We search for the biaxial strain in the (111) plane that gives LiAu (CsCl type) a mean nearest-neighbour distance of 2.6208 Å within 0.0020 Å. The mean nearest-neighbour distance is calculated with PBEsol in Quantum ESPRESSO. Only the settings 0, +1, +2 and +3 % are available for calculation.

Run 1 is at 0 % and gives 2.6462 Å. At the starting setting, which lies at one end of the range, the value came out too high. All remaining candidates lie on one side of this setting. Of these, +1 % was run next. Its result is 2.6326 Å.

A linear estimate gives about +1.9 %. The nearest setting that can be used is +2 %. It gives 2.6206 Å. This is within the tolerance. The search is complete.